### Finding the biaxial strain in the (001) plane that gives HfSn3O8 (Cmmm) a target density

At what biaxial strain in the (001) plane does the density of HfSn3O8 (Cmmm) come to 7.38 g/cm³, within 0.01 g/cm³? To find out, we ran PBE calculations in VASP 6.6.1 at several settings. Only the settings -1.5, -1, -0.5 and 0 % are available for runs, so the search is limited to these.

The first run, at 0 %, gives 7.24 g/cm³.

Our current value is too low. Physics points the way here: stretching a crystal usually lowers its density. Following that, we moved to -0.5 % and obtained 7.29 g/cm³.

A linear estimate based on the last two runs suggests about -1.40 %, so the next run is at -1.5 %, which comes out at 7.38 g/cm³.

That is close enough to the target of 7.38 g/cm³, and no further runs are needed.

The runs discussed so far are summarised below, from first to last.

| strain (%) | density (g/cm³) |
|---|---|
| 0 | 7.24 |
| -0.5 | 7.29 |
| -1.5 | 7.38 |